Here we search for the pressure that gives Se2C (Pnma) a minimum direct gap of 1.61 eV, to within 0.09 eV. The calculations are done with B1WC, using VASP. The atomic positions and cell shapes come from an earlier relaxation with HSE06+D3. Before we look for an answer, keep in mind that calculations can only be run at a fixed set of settings, namely 0, 2, 4 and 8 GPa.

Our first calculation is at 4 GPa, and the result is 2.30 eV. We are too high so far. A single run does not show which way to go, so a second run at 8 GPa is needed. It gives 1.65 eV. This is within the tolerance, so we stop. In total the search needed two runs.